Among 10 crystals of space group P4/mmm, a crystal with a density of 9.55 g/cm³, within 0.20 g/cm³, is sought. Candidates are calculated one after the other with MACE-MPA-0 in MACE 0.3.16.

The following table gives the mean atomic mass, already known, for each candidate.

```
candidate  mean atomic mass (u)
Al2Fe                      36.6
MnAl2Ni                    41.9
Ti2ZnPt                    89.0
Ba2HfRuO6                  65.0
TiAl2Co                    40.2
CdPb                      159.8
CsLuTi2O6                  50.0
TiTaNb2C4                  57.8
KLaRu2O6                   47.6
Ni8CN                      49.6
```

Earlier results for crystals of space group P4/mmm show that those with a higher mean atomic mass mostly have a higher density. This trend is used to guide the choice of candidates.

1. A first calculation was made for TiAl2Co, giving 4.77 g/cm³.
2. The value is too low. The search moves to a higher mean atomic mass. For CdPb, with 159.8 u, the result is 9.56 g/cm³.

This is the crystal that was looked for, and no further candidates are examined. In total, two runs were required.